Screening crystals that contain germanium for a desired Debye temperature

Among 11 crystals that contain germanium, a crystal is sought whose Debye temperature is 337.35 K, within 10.00 K. Each candidate is calculated in turn with PET-MAD-S 1.6, using UPET.

The table below gives the known mean atomic mass of every candidate.

```
candidate	mean atomic mass (u)
SiGe (R3)	50
Si2Ge3Sn (Cc)	65
ZnBeGeSnP4 (Aem2)	49
Mg2GeSnAs4 (I-4)	67
Si2Ge3Sn3 (Cm)	79
Li2La2Si2Ge (Cmc2_1)	60
Si3Ge3N8 (C2)	30
TiWGe2 (P4mm)	94
HfTiSiGe (Pm)	82
BaGe6N8 (Imm2)	46
Si4Ge6SnPb (Pmm2)	73
```

Earlier results for crystals that contain germanium show that those with a higher mean atomic mass mostly have a lower Debye temperature. This guides the choice of candidates.

The first candidate is Si4Ge6SnPb, whose Debye temperature comes out as 313.53 K.

As the value is below the target, Mg2GeSnAs4 is tried next, having a lower mean atomic mass (67 u). It yields 271.44 K.

Contrary to expectation, the result for Mg2GeSnAs4 moved away from the target. This shows that the mean atomic mass alone is not decisive. The search proceeds. As the value is below the target, Li2La2Si2Ge is tried next, having a lower mean atomic mass (60 u). It yields 347.65 K.

The last two results, joined by a straight line, point to a mean atomic mass near 61 u. The closest remaining candidate, Si2Ge3Sn (65 u), gives 340.11 K.

With the target at 337.35 K, this result is close enough, and the search concludes with this crystal.